This section searches 10 crystals that contain arsenic for an elastic constant C11 of 121.71 GPa, with a tolerance of 3.00 GPa. Each candidate is calculated in turn with LAK using VASP 6.6.1. The mean nearest-neighbour distance of the candidates, as obtained in earlier calculations, is summarised in the following table.

| candidate | mean nearest-neighbour distance (Å) |
|---|---|
| Mg3As2 (P-3m1) | 2.67 |
| Al3As2P (I-4m2) | 2.44 |
| Al2InAsP2 (P3m1) | 2.45 |
| BAs (zinc blende) | 2.09 |
| GaAs (zinc blende) | 2.49 |
| AlAs (wurtzite) | 2.48 |
| InAs (zinc blende) | 2.69 |
| Al3Sb2As (P3m1) | 2.60 |
| AlInAs2 (P-4m2) | 2.55 |
| K2Ca2BiAs (P4mm) | 3.20 |

For crystals that contain arsenic, earlier results indicate that the mean nearest-neighbour distance and the elastic constant C11 mostly move in opposite directions: a larger mean nearest-neighbour distance tends to accompany a smaller value of elastic constant C11. The choice of candidates follows this. The search starts with Al3As2P, whose elastic constant C11 comes out as 154.00 GPa. This result is too high, so the next candidate has a larger mean nearest-neighbour distance: Al3Sb2As, with 2.60 Å. It gives 111.11 GPa. A straight line through the previous two results reaches the target at a mean nearest-neighbour distance of about 2.56 Å. Calculating AlInAs2, the closest remaining candidate at 2.55 Å, gives 122.41 GPa. With this result the search for a crystal matching 121.71 GPa is complete.